### Finding the biaxial strain in its plane that gives GaInSe2 (single layer) a chosen band gap

Using LDA in FLEUR MaX-R8.1, I searched for the biaxial strain in its plane at which GaInSe2 (single layer) has a band gap of 0.97 eV, with a tolerance of 0.02 eV. All structures had first been relaxed with r2SCAN, and these relaxed structures were then used for the calculations. The calculations were limited to the settings 0, +0.75, +1.5 and +2.25 %. Any answer therefore refers to one of these values rather than to a point in between.

I started at 0 %, which gives 1.36 eV.

The first run used the setting at one end of the available range, and the value it gave was too high. This meant that only the settings on one side of it were left to try, so the next run used +0.75 %, which gave 1.22 eV.

The last two runs, joined by a straight line, point to about +2.09 %. At +2.25 %, the closest setting to that, the value is 0.97 eV.

The result is within the tolerance of the target, so the search finished after three runs.

The table below lists all of the runs described above, in the order in which they were carried out.

| strain (%) | band gap (eV) |
|---|---|
| 0 | 1.36 |
| 0.75 | 1.22 |
| 2.25 | 0.97 |